# Choosing the strain along [001] under uniaxial stress at which ZrH2 (I4/mmm) attains a required phonon-limited resistivity at 300 K

This section looks for the strain along [001] under uniaxial stress at which the phonon-limited resistivity at 300 K of ZrH2 (I4/mmm) comes to 12.7 μΩ cm (to within 0.1 μΩ cm). The calculations use PBEsol in the unnamed code. Only the settings -3.6, -2.4, -1.2 and 0 % are available for calculation.

The search starts at −1.2 %. The result there is 11.5 μΩ cm. The value is too low. A single run cannot tell us in which direction to move, so we try 0 % next, which gives 12.7 μΩ cm. Since this is close enough to 12.7 μΩ cm, the search ends at this point.